Which of 11 crystals that contain indium has a density of states near the Fermi level of 0.07 states/eV per atom, within 0.01 states/eV per atom? Candidates are calculated one at a time, using r2SCAN+rVV10 in VASP 6.6.1.

The mean atomic mass of all candidates is already at hand:

```
candidate     structure  mean atomic mass (u)
InB2P3             Fmm2                 38.23
In2PN             P-3m1                 68.66
GaInO2             P4mm                 54.14
InAu3        Cu3Au type                176.43
InAuSb2            P3m1                138.83
InCuSn     half-Heusler                 99.03
LaInN2           P4/mmm                 70.44
TaInSe2           P-6m2                113.43
In2Ge2Te5         P-3m1                112.54
In2B2AsN3          Pmm2                 46.03
In4Te3S3           C2/m                 93.83
```

For crystals that contain indium, mean atomic mass and density of states near the Fermi level tend to rise together. Earlier results show a higher mean atomic mass mostly paired with a higher density of states near the Fermi level. This steers the choice. Candidate one is GaInO2. Result: 0.25 states/eV per atom. Too high. InB2P3, with a lower mean atomic mass of 38.23 u, comes next. It yields 0.07 states/eV per atom. The result matches 0.07 states/eV per atom. This crystal is the answer.